We want a crystal with a density of states at the Fermi level of 1.705 states/eV per atom, give or take 0.060 states/eV per atom, from a set of 10 crystals of space group Cmmm. Each candidate gets its own PBE calculation in VASP. We have the mean nearest-neighbour distance for all candidates from earlier calculations. They are listed here.

| candidate | mean nearest-neighbour distance (Å) |
|---|---|
| HfTa | 2.95 |
| TiW | 2.75 |
| YGa3N4 | 2.15 |
| TiVSi2 | 2.52 |
| TiV | 2.70 |
| VRuO4 | 1.92 |
| VWO4 | 1.97 |
| TiNb | 2.83 |
| TiTa | 2.84 |
| CoAg | 2.66 |

For crystals of space group Cmmm, the mean nearest-neighbour distance and the density of states at the Fermi level have mostly risen together in earlier results. So we pick candidates with that in mind. We start with VRuO4 and get 0.637 states/eV per atom. The value falls short, so we pick CoAg, with a larger mean nearest-neighbour distance of 2.66 Å. Its result is 1.060 states/eV per atom. That is too low, so next is a crystal with a larger mean nearest-neighbour distance. This is HfTa, at 2.95 Å, and it gives 1.739 states/eV per atom. This is the one. No further candidates are needed.